In this part we want to find which of 12 crystals of space group P-43m that contain selenium has a bulk modulus of 15.89 GPa, within 2.00 GPa. The bulk modulus is calculated for one candidate at a time with MACE-MPA-0 in MACE 0.3.16. Earlier calculations give us the volume per atom of each candidate, listed in the following table.

| candidate | volume per atom (Å³) |
|---|---|
| Cd4SeS3 | 27.220 |
| Rb4HfSe4 | 37.518 |
| Zn4TeSe3 | 25.264 |
| Mg4TeSe3 | 28.728 |
| NaHfCu3Se4 | 24.227 |
| NaLi3TiSe4 | 26.530 |
| Rb4SeS4 | 35.840 |
| Na3Li5Se4 | 21.744 |
| Cu3AsSe4 | 22.323 |
| Cd4Te3Se | 35.020 |
| Rb4ZrSe4 | 37.880 |
| Na7LiSe4 | 25.860 |

Among crystals of space group P-43m that contain selenium, earlier results show that a lower bulk modulus is mostly found where the volume per atom is larger. This guided our choice. We started with Cd4SeS3, which gives 48.02 GPa. The value is above the target, so we picked Rb4ZrSe4, which has a larger volume per atom (37.880 Å³). Its result is 15.40 GPa. Since this is within the tolerance of the target, we can stop here.